# Selecting from crystals of space group P-6m2 by formation energy

This search aimed to find, among 10 crystals of space group P-6m2, one whose formation energy came within 0.05 eV/atom of -0.96 eV/atom. Each candidate was calculated in turn with PBEsol using the unnamed plane-wave code. The table below gives the mean atomic mass of every candidate, which was known beforehand.

| candidate | mean atomic mass (u) |
|---|---|
| ZrNb5N6 | 53.32 |
| Zr3NbN4 | 52.83 |
| Mg4As2Se | 46.58 |
| BaAlGe | 78.98 |
| RuMoGe | 89.88 |
| HfGaP2F | 65.83 |
| K2ZnCdSb2 | 83.25 |
| ZrMoC2 | 52.80 |
| K2ZnCdBi2 | 112.32 |
| K2ZnCdAs2 | 67.64 |

The choice was guided by earlier results for crystals of space group P-6m2, in which a higher mean atomic mass mostly went with a higher formation energy.

For the first candidate, ZrNb5N6, the calculation gave a formation energy of -1.40 eV/atom. The result was too low. A candidate with a higher mean atomic mass was therefore chosen, K2ZnCdAs2 at 67.64 u, and it gave -0.39 eV/atom. Based on a linear estimate from the last two results, the target corresponded to a mean atomic mass of about 59.56 u. Next came HfGaP2F, the nearest remaining candidate (65.83 u), which gave -0.97 eV/atom. It was thus the crystal the search had aimed at, and no further candidates were examined.